Finding the thickness of a film with (11-20) faces that gives Hf3N2 (R-3m) a set work function

Using r2SCAN in the unnamed plane-wave code, we searched for the thickness of a film with (11-20) faces giving a work function of 3.230 eV for Hf3N2 (R-3m), to within 0.002 eV. Only the settings 6.4, 8, 9.6 and 11.2 Å were accessible to the calculations.

At 9.6 Å, the first result was 3.177 eV. The value was below the target, and the direction was not yet known, so we tried 8 Å next. This gave 3.230 eV. The value was within the tolerance, which ended the search.